We seek the strain along [11-20] under uniaxial stress at which the uniaxial stress of CdCu2 (P6_3/mmc) equals 1.1 GPa to within 0.1 GPa. The calculations use PET-OMat-S as implemented in UPET 0.3.1. Runs are limited to -2, -1, +1 and +2 %, and no intermediate settings are available.

The initial calculation at -2 % yields -1.7 GPa. Physically, more stretching needs more tensile stress. As the value so far is too low, the next run was made with +1 %, which yields 0.7 GPa.

The change was in the right direction but too small, so we move further to +2 % and obtain 1.4 GPa. None of the available settings gives a result within the tolerance of the target value. The target, 1.1 GPa, lies between the results for +1 % and +2 %, which are adjacent settings. The closest result is 1.4 GPa, for +2 %, and a straight line between the two results meets the target at about +1.6 %.